# Progress on screening crystals of three elements by longitudinal speed of sound

We have 11 crystals of three elements and want one whose longitudinal speed of sound is 7.75 km/s, give or take 0.20 km/s. The longitudinal speed of sound is calculated with PET-OMAD-S in UPET, one candidate at a time.

We already have the mean nearest-neighbour distance for all candidates from earlier work, as follows.

```
candidate        mean nearest-neighbour distance (Å)
Sc3TiN4 (Pm-3m)                               2.1947
TiSnN2 (Ima2)                                 1.9954
TiTaN (P31m)                                  2.0969
TaNbAl6 (Cmmm)                                2.7019
Cu4I3Cl (P-43m)                               2.4272
La4TeS3 (Pm-3m)                               2.9995
ZnCd4Se5 (Cm)                                 2.5574
Zn3CdO4 (P3m1)                                1.9852
GeBiTe2 (R-3m)                                3.0129
Ga3AlN4 (Pm)                                  1.9192
Hf3CN2 (P2_1/m)                               2.2452
```

For crystals of three elements, past results suggest that a lower longitudinal speed of sound usually comes with a larger mean nearest-neighbour distance. We pick candidates with that in mind.

Our first calculation, for Cu4I3Cl, gives 3.54 km/s.

The result is below the target, so the next pick has a smaller mean nearest-neighbour distance. That is Ga3AlN4, with 1.9192 Å, and it gives 7.73 km/s.

This crystal meets the target of 7.75 km/s, which completes the search.